I looked for the pressure at which Ba2CuAuAs2 (P-6m2) has a mean nearest-neighbour distance of 2.78 Å, within 0.01 Å. The runs used PET-OMat-S in UPET. The calculations can only be done at 0, 2, 4, 6 and 8 GPa, so those are the values to pick from.

The first run, at 0 GPa, gave 2.89 Å.

The value is too high. From physics, pressure usually brings the atoms closer together. So the next run uses 2 GPa. The result is 2.85 Å.

A straight line through the two latest results hits the target near 5.5 GPa. The nearest setting is 6 GPa, and there the result was 2.80 Å.

A straight line through the last two runs reaches the target at about 7.6 GPa. The nearest available setting is 8 GPa. It gave 2.78 Å.

This lies within the tolerance of the target. The search took four runs.